Sought is the biaxial strain in the (001) plane that brings the minimum direct gap of SnO2 (rutile) to 2.74 eV, to within 0.02 eV, as calculated with mBJ in VASP. The crystal structures were relaxed beforehand with another method, PBEsol. Runs can be done only at -1.5, 0, +1.5 and +3 %.

To begin, 0 % is tried, giving 2.88 eV.
Since the value is too high and a single run gives no direction, a second run follows at +3 %, with 2.61 eV.
A straight line through the last two runs reaches the target at about +1.6 %. The nearest available setting is +1.5 %, which gives 2.73 eV.
That result is close enough to the target of 2.74 eV, and the search stops after three runs.